Here is how I found the biaxial strain in the (100) plane at which Si2GeN4 (Pm) has a band gap of 3.48 eV, to within 0.01 eV. All runs were done with PBE in VASP. Runs are possible only at -2.4, -1.6, -0.8 and 0 %, so that is the set of settings to choose from.

To begin with I tried -2.4 %, which gave 3.56 eV. Because the run at the end of the range already gave too high a value, the remaining candidates all lay on one side of it. Of those, -1.6 % was next, and it gave 3.54 eV. Going on in the same direction, to -0.8 %, seemed the natural next step, since the last one had not gone far enough. The result there was 3.47 eV. Since this lies within the tolerance, the search was complete after three runs. An interpolation between the runs puts exactly 3.48 eV at around -0.914 %.